For 9 crystals that contain titanium, the density is computed candidate by candidate with PBE in GPAW until one reaches 10.8 g/cm³ within 0.2 g/cm³.

The mean atomic mass of each candidate is known beforehand and listed below.

```
candidate,structure,mean atomic mass (u)
ZrTi2VC4,Pmmm,36
TiNbAl2Ru4,P4/mmm,75
TiNiWMo,F-43m,97
TiTa3,Cmmm,148
CeTi2Ga2Sb,P4mm,83
Hf2TiTaO8,P-4m2,59
TiZnO3,R-3,32
TiSi,Cmmm,38
HfTiO4,P2_1,48
```

Earlier results for crystals that contain titanium show that a higher mean atomic mass mostly accompanies a higher density. This trend guides the choice of candidates. The first candidate, TiZnO3, gives a density of 5.0 g/cm³. The value falls short of the target. CeTi2Ga2Sb, whose mean atomic mass is higher at 83 u, is calculated next. It gives 6.4 g/cm³. The last value lies below the target. Moving to a higher mean atomic mass, TiTa3 (148 u) is calculated, and 13.6 g/cm³ is obtained. Since the result is too high, the next candidate has a lower mean atomic mass. TiNiWMo, with 97 u, gives 10.9 g/cm³. This crystal is therefore identified as the one sought, and no further candidates are examined.